## The Young's modulus of crystals with the zinc-blende structure and a search for a chosen value

The question here was which of the 11 crystals with the zinc-blende structure reaches a Young's modulus of 112.70 GPa to within 4.00 GPa. I used r2SCAN in the unnamed code and calculated the candidates one after the other. I started from earlier calculations of the mean nearest-neighbour distance, which I collected for all candidates in this table:

<table>
<tr><th>candidate</th><th>mean nearest-neighbour distance (Å)</th></tr>
<tr><td>SiC</td><td>1.89</td></tr>
<tr><td>InSb</td><td>2.84</td></tr>
<tr><td>GaAs</td><td>2.45</td></tr>
<tr><td>ScN</td><td>2.11</td></tr>
<tr><td>GaSb</td><td>2.66</td></tr>
<tr><td>MgO</td><td>1.98</td></tr>
<tr><td>HgS</td><td>2.57</td></tr>
<tr><td>SiGe</td><td>2.40</td></tr>
<tr><td>CuS</td><td>2.24</td></tr>
<tr><td>AlAs</td><td>2.46</td></tr>
<tr><td>GeSn</td><td>2.65</td></tr>
</table>

My choice was guided by a trend in earlier results for crystals with the zinc-blende structure: those with a larger mean nearest-neighbour distance mostly have a lower Young's modulus. The first candidate I calculated was InSb, and its Young's modulus came out as 56.67 GPa. Because the result was too low, I looked for a smaller mean nearest-neighbour distance and chose GeSn at 2.65 Å. I got 88.99 GPa. A linear estimate from the last two results pointed to a mean nearest-neighbour distance of about 2.51 Å. I picked AlAs, with 2.46 Å, as the closest remaining crystal and obtained 112.61 GPa. I took this crystal as the answer, having made three runs.